For LaGdO3 (P3m1), the biaxial strain in the (0001) plane is varied until the mean nearest-neighbour distance reaches 2.3569 Å within 0.0010 Å, with each run calculated by MACE-MPA-0 in MACE. The choice is limited to -2, -1, 0, +1 and +2 %, because runs were possible only at these settings.

Starting at +1 % gives a value of 2.3693 Å. Up to this point the value was too high. It is known that stretching a crystal usually moves its atoms apart, so the search moved to 0 % and obtained 2.3651 Å. From a straight line through the last two runs, the target should be reached near -2.0 %. The run at -2 %, the nearest available setting, gives 2.3479 Å. A linear estimate from the last two runs puts the target at about -1.0 %, so the next run is at -1 %, the nearest setting available. It gives 2.3563 Å. This meets the target within the tolerance, which ended the search.